This section locates the strain along [001] under uniaxial stress at which the calculated density of PdPb2 (I4/mcm) equals 12.02 g/cm³, within 0.01 g/cm³. All runs use PBE in GPAW 26.7.0. No setting other than -3, -1.5, 0, +1.5 and +3 % can be sampled.

The first run, at 0 %, gives 11.89 g/cm³. The value obtained so far is too low. It is known that stretching a crystal usually lowers its density, so the search moves to -1.5 % and obtains 11.96 g/cm³. The last two results, joined by a straight line, meet the target at roughly -2.8 %. At -3 %, the nearest setting, the calculation yields 12.02 g/cm³. No further adjustment is required, as this result meets the tolerance.